## Finding a crystal with a set minimum direct gap among crystals of four elements

Of 15 crystals of four elements, we looked for one with a minimum direct gap of 1.1 eV to within 0.1 eV, calculating the minimum direct gap with PBEsol+U in VASP 6.6.1 for one candidate at a time. The geometries used here came from an earlier relaxation with PBEsol. Each candidate's mean atomic mass, known beforehand, is listed here.

```
candidate              mean atomic mass (u)
Zn4Te2SeS (Amm2)                         78
ZnCdC2O6 (R-3)                           30
SrCaTi2O6 (P4/mmm)                       32
B2AsPO8 (I-4)                            21
Zn2Sn2AsP3 (C2)                          67
Ba2HfPbO6 (P4/mmm)                       76
CaMg2Hg3O6 (C2/m)                        66
Li2La2Ti3O10 (I4/mmm)                    35
Ba2ScNbO6 (P4/mmm)                       51
SrCaTi2O6 (I-42m)                        32
Na2Cu2TeO6 (C2/m)                        36
Zn2Be2Te3S (Cm)                          70
Ti2CdSnO6 (R3)                           42
Ba2ZrTiO6 (P4/mmm)                       51
LuAl2GaO6 (Cm)                           39
```

We relied on a trend seen earlier for crystals of four elements, where those with a higher mean atomic mass mostly had a smaller minimum direct gap.

1. The minimum direct gap of ZnCdC2O6, the first candidate, was 4.4 eV.
2. This was too high, so the next candidate had a higher mean atomic mass: Zn4Te2SeS, at 78 u. It gave 0.8 eV.
3. A straight line through the last two results put the target at a mean atomic mass of about 74 u. Of those left, Ba2HfPbO6 came nearest, at 76 u, and gave 0.9 eV.
4. Since the result was too low, we chose Zn2Be2Te3S, with a lower mean atomic mass of 70 u. It gave 1.4 eV.

The results from four runs and the search rule narrowed the mean atomic mass of the wanted crystal to between 70 u and 76 u. No untried candidate fell inside those bounds, so the search ended without a find. The closest value obtained was 0.9 eV, for Ba2HfPbO6.